A density of 5.5 g/cm³, within 0.1 g/cm³, is the target for a search among 12 crystals that contain arsenic. The calculations use GFN1-xTB in tblite 0.8.0, one candidate after another. Known values of the mean atomic mass for all candidates:

```
candidate             mean atomic mass (u)
B4As2PN (P-42m)                      29.76
Al4As2PN (R3m)                       37.84
Al2Ga3InAs6 (C222)                   68.96
Ga7As6P (R3m)                        69.18
B3As2N (Imm2)                        32.71
Ga3In3AsP5 (P3m1)                    65.29
Al6As5N (P3m1)                       45.88
In6As5N (P3m1)                       89.79
B5As2P3 (R3m)                        29.68
Ga6In2SbAsP6 (P1)                    64.41
Ga2In5As6P (R3m)                     85.29
In4AsP3 (I2_12_12_1)                 78.39
```

The search is guided by a trend seen in earlier results for crystals that contain arsenic: where the mean atomic mass is higher, the density is mostly higher as well.

The search starts with Ga6In2SbAsP6, which gives 4.5 g/cm³. Since the value lies below the target, Ga2In5As6P is chosen next for its higher mean atomic mass of 85.29 u. It yields 5.4 g/cm³. Its result meets the target of 5.5 g/cm³ within the tolerance, and the search among the crystals ends.